Choice of share of Au replaced by Pt for a target lattice parameter a of AgAu4 (P-1)

We search for the share of Au replaced by Pt that brings the lattice parameter a of AgAu4 (P-1) to 2.828 Å, within 0.006 Å, using PET-OMat-S calculations in UPET 0.3.1. The available settings are limited to 0, 25, 62.5, 75 and 100 %.

A first run at 0 % gives 2.927 Å.

With the value of the first run too high at the extreme setting, the search can proceed in one direction only. It continues with 62.5 %, giving 2.848 Å.

A linear estimate from the last two runs gives about 78 %. The closest setting available is 75 %, which yields 2.832 Å.

This lies within the tolerance, and the search is complete.